## Search over biaxial strain in the (001) plane for a target band gap of ZrHf3O8 (Amm2)

Using SIESTA with PBE, I looked for the biaxial strain in the (001) plane at which the band gap of ZrHf3O8 (Amm2) came to 4.351 eV, allowing a deviation of 0.020 eV. The calculations could only be run at -0.75, 0, +0.75 and +1.5 %.

My first run was at 0 %. It gave 4.316 eV.

This was too low. With only one result I could not tell which way to move, so the second run was at +0.75 %, giving 4.198 eV.

The step had been in the wrong direction, so I turned around and ran -0.75 % on the other side. That gave 4.364 eV.

With that run inside the tolerance, the search was complete after three runs.